At which strain along [001] under uniaxial stress does the uniaxial stress of NaLiFe2F6 (Amm2) come to 1.52 GPa, within 0.20 GPa? Calculations with PBEsol in Quantum ESPRESSO answer the question. Runs exist only at the following settings: -2, -1, +1 and +2 %.

At -1 %, the first calculation yields -0.77 GPa. The value so far is too low. Since more stretching needs more tensile stress, the search moves to +2 %, which gives 1.63 GPa. The target, 1.52 GPa, is reached within the tolerance, and the search stops. Interpolated between the runs, exactly 1.52 GPa corresponds to about +1.86 %.